Which biaxial strain in the (100) plane gives Hf2GeSnO8 (Immm) the volume per atom I want

At which biaxial strain in the (100) plane does the volume per atom of Hf2GeSnO8 (Immm) reach 11.49 Å³, within 0.01 Å³? I answered this with PET-OMAD-S+D3(BJ) calculations in UPET. The only settings available for runs are -0.5, 0, +0.5 and +1 %.

At 0 % the result is 11.45 Å³. The result so far is too low. Since stretching a crystal usually gives it more volume, I moved to +1 %, which gives 11.60 Å³. By a straight line through the two latest results the target lies at about +0.27 %. At +0.5 %, the closest available, I get 11.52 Å³. No available setting hits the target. The results for 0 % and +0.5 % bracket 11.49 Å³, yet both miss the tolerance. I note +0.5 % as the closest, at 11.52 Å³, and a linear interpolation puts the target at roughly +0.29 %.